Here is how I looked for the biaxial strain in the (0001) plane that brings the volume per atom of SnSeS (P3m1) to 24.060 Å³, within 0.060 Å³. All runs used PBE+D3(BJ) in the unnamed plane-wave code. The setup allows runs at -2.4, -1.2, 0, +1.2 and +2.4 %, but not at any other setting.

The first run, at −2.4 %, gave 23.410 Å³.

With the current value too low, and given that stretching a crystal usually gives it more volume, the sensible next step was −1.2 %. It produced 23.747 Å³.

A linear estimate from the last two runs gives about −0.1 %. Running at 0 %, the nearest setting available, gave 24.051 Å³.

Since that falls inside the tolerance, no further runs were needed. In total it took three runs.